The search covers 10 crystals of space group P6_3mc for an elastic constant C12 of 115.16 GPa, within 3.00 GPa. Each candidate is run separately with r2SCAN in the unnamed code. From earlier calculations, the candidates have the following volumes per atom:

| candidate | volume per atom (Å³) |
|---|---|
| ZnHgS2 | 22.6 |
| AlGaInAs3 | 24.7 |
| La4CdS6O | 22.8 |
| AlGaInP3 | 22.1 |
| AlGaInN3 | 12.4 |
| KSnSb | 36.8 |
| AlGaInSb3 | 31.1 |
| NbSiC2 | 12.3 |
| HgZnTe2 | 31.9 |
| CdO | 16.3 |

Since a larger volume per atom has mostly meant a lower elastic constant C12 for crystals of space group P6_3mc in earlier results, the next candidate is picked by its volume per atom.

1. Starting with KSnSb, the calculated elastic constant C12 is 15.32 GPa.
2. Since the result falls short of the target, the next candidate is chosen with a smaller volume per atom. This is AlGaInN3, with a volume per atom of 12.4 Å³, and its calculation yields 115.29 GPa.

The result meets the target of 115.16 GPa, which ends the search with this crystal.